### Sc2Ge2O7 (C2/m): the biaxial strain in the (100) plane required for a prescribed strain normal to the plane

For Sc2Ge2O7 (C2/m), we searched for the biaxial strain in the (100) plane yielding a strain normal to the plane of -1.36 % within 0.30 %, with each run calculated at the MACE-MPA-0 level in MACE. Runs can be carried out only at -3, -1.5, +1.5 and +3 %, with no intermediate settings.

Starting at -1.5 %, we obtain 1.54 %. So far the value is too high. It is known that a crystal that is stretched in a plane usually gets thinner across it, and the search therefore continues with +1.5 %, for which we obtain -1.50 %. Since this is within the tolerance, the search is complete after two runs. Interpolation between the runs places the setting for exactly -1.36 % at roughly +1.36 %.